The search seeks, among 12 crystals of space group C2/m, one with an effective electron mass of 0.500 mₑ to within 0.020 mₑ, calculating each candidate in turn with r2SCAN in VASP. Before these calculations, the structures were relaxed with PBE+D3(BJ).

The table lists the band gap of each candidate as obtained in earlier calculations.

```
candidate  band gap (eV)
MgZnH4O4           3.616
P2TeO8             1.460
BiSeS              0.911
CaCdBr4            3.645
CaCdI4             2.740
AlCl3              5.822
HfSn2S6            0.928
InAgCl4            2.228
B2PN               0.603
CaCdCl4            4.426
GaIn2Se3           1.145
HgBiO2             1.355
```

Among crystals of space group C2/m, a larger band gap has mostly gone with a larger effective electron mass in earlier results. The choice of candidates follows this rule.

For MgZnH4O4, the first candidate, the effective electron mass comes out as 0.391 mₑ.

Since the value is too low, CaCdCl4 follows, with its larger band gap of 4.426 eV. The result is 0.493 mₑ.

It is thus the crystal sought, found after two runs.